To find at which biaxial strain in the (001) plane the in-plane stress of TiGeO4 (Cmmm) comes to -4.82 GPa, within 0.60 GPa, we ran calculations with optB88-vdW in CP2K. Calculations can be run only at the following settings: -1.6, -0.8, +0.8 and +1.6 %.

Starting at +0.8 %, the calculation gives 2.66 GPa. With the result too high, the choice of the next setting follows from the fact that more stretching needs more tensile stress. Running -1.6 % gives -6.03 GPa. With the target between the results at -1.6 % and +0.8 %, the run at -0.8 % comes next and gives -2.94 GPa. No available setting meets the tolerance. The target of -4.82 GPa lies between the results for the neighbouring settings -1.6 % and -0.8 %, but neither result is close enough. The nearer one is -1.6 %, at -6.03 GPa. A straight line between the two results reaches -4.82 GPa at about -1.29 %.